At what thickness of a film with (100) faces does the work function of RuTe2 (Pnnm) reach 4.496 eV, to within 0.007 eV? We answer this with calculations using PBE in GPAW 26.7.0. Only the settings 5.3, 8, 10.7 and 13.4 Å are open to calculation, and no values in between can be tried.

We begin at 10.7 Å and obtain 4.515 eV. Too high, then. One point says nothing about direction, so we add a run at 5.3 Å and obtain 4.629 eV.

The last step went the wrong way, so we turn to 13.4 Å, on the other side. This gives 4.494 eV. This result lies within the tolerance, which completes the search.